At which pressure does the volume per atom of Cd2PbTe2Se (Imm2) reach 31.1 Å³, within 0.2 Å³? Calculations with LDA in SIESTA 5.4.2 answer this. Only the values 0, 2, 4 and 6 GPa can be sampled in the calculations.

At 0 GPa, the first run gives 34.9 Å³.

The value so far is too high. We know that pressure lowers the volume per atom. The next run therefore used 2 GPa. It gave 33.4 Å³.

The last two runs, joined by a straight line, point to about 5.1 GPa. At 6 GPa, the nearest available setting, the result is 31.2 Å³.

This meets the target of 31.1 Å³ within the tolerance. The search ends.